The question for GaSb (wurtzite) is at which biaxial strain in the (10-10) plane its density reaches 5.736 g/cm³, within 0.010 g/cm³. I am answering it with PBEsol calculations in VASP 6.6.1. I can only run calculations at the following settings: -3, -2, -1 and 0 %.

At 0 % I get 5.576 g/cm³. The value so far was too low. Since stretching a crystal usually lowers its density, I moved to -2 %, on the side this points to, and obtained 5.730 g/cm³. That result, 5.730 g/cm³ at -2 %, is close enough to 5.736 g/cm³, and the search ends here after two runs.